At which biaxial strain in the (0001) plane does the volume per atom of K3S2O (P3) reach 27.649 Å³, within 0.060 Å³? Calculations with PBE in VASP answer this. The accessible settings are limited to -1.6, -0.8, 0, +0.8 and +1.6 %.

At 0 %, the first result is 27.214 Å³. Because stretching a crystal usually gives it more volume, a value that is too low calls for a move to +1.6 %. That setting gives 27.776 Å³.

The results at 0 % and +1.6 % bracket the target. A run at +0.8 %, between them, gives 27.491 Å³. No setting meets the tolerance. The target 27.649 Å³ lies between the results for +0.8 % and +1.6 %, but neither is close enough. The nearest is +1.6 %, with 27.776 Å³. Linear interpolation reaches the target at about +1.24 %.